A screen of crystals that contain sodium for a given band gap

The question here is which of the 11 crystals that contain sodium comes to a band gap of 2.6 eV, to within 0.2 eV. Calculations are done one candidate at a time, with PBE+D3(BJ) in VASP 6.6.1. The table below lists the volume per atom of each candidate, taken from earlier calculations.

| candidate | volume per atom (Å³) |
|---|---|
| NaCl (rock salt) | 21.8 |
| NaI4 (P4/mmm) | 40.1 |
| Na2F (CdI2 type) | 18.9 |
| NaH (CsCl type) | 12.2 |
| NaSe4 (Pmmm) | 24.2 |
| NaI (Cmmm) | 33.2 |
| Na3HSe (Pm-3m) | 17.5 |
| NaF (rock salt) | 12.3 |
| Na2S (antifluorite) | 22.3 |
| NaI4 (C2/m) | 40.5 |
| NaH (rock salt) | 13.1 |

Earlier work on crystals that contain sodium suggests that their volumes per atom and band gaps mostly move in opposite directions, a larger volume per atom going with a smaller band gap. That guided the selection here.

Starting with NaF, the calculated band gap is 6.3 eV.

The value is above the target, so NaI is chosen for its larger volume per atom of 33.2 Å³. Its result is 2.5 eV.

That matches 2.6 eV closely enough, so the search stops after two runs.